## The width of the top valence band of Si (diamond) as a function of the isotropic strain

This section asks which isotropic strain gives Si (diamond) a width of the top valence band of 4.16 eV, within 0.03 eV. Each run is an LDA calculation in the unnamed plane-wave code. The choice is restricted to the settings -3, -2.5, -2, -1.5, -0.5, 0, +0.5, +1, +1.5, +2, +2.5 and +3 %, since runs are possible at these values only.

We start at 0 %, which gives 3.94 eV. The value is below the target. One run alone cannot tell us the direction, so we try +0.5 % next and obtain 3.88 eV.

A linear estimate through the two most recent results points to about -1.83 %. At -2 %, the nearest setting available, we get 4.21 eV. A linear estimate from the last two results puts the target near -1.62 %. We therefore run at -1.5 %, the closest available setting, and obtain 4.14 eV. This is close enough to the target of 4.16 eV, within the tolerance, and the search ends after four runs.

The table below lists all of these runs in the order in which they were made.

```
strain (%)	top valence band width (eV)
0	3.94
0.5	3.88
-2	4.21
-1.5	4.14
```